At which strain along [11-20] under uniaxial stress would the density of GaInSeS (R3m) come to 4.837 g/cm³, within 0.007 g/cm³? We answered this with r2SCAN+D3(BJ) runs in VASP. The search was limited to the settings for which runs were possible, namely -3, -1.5, 0, +1.5 and +3 %.

At -3 %, the first result was 4.909 g/cm³. The result so far was too high. It is known that stretching a crystal usually lowers its density, so 0 % was chosen next and gave 4.833 g/cm³. This met the target of 4.837 g/cm³ within the tolerance after two runs in total. An interpolation between the runs placed exactly 4.837 g/cm³ at about -0.16 %.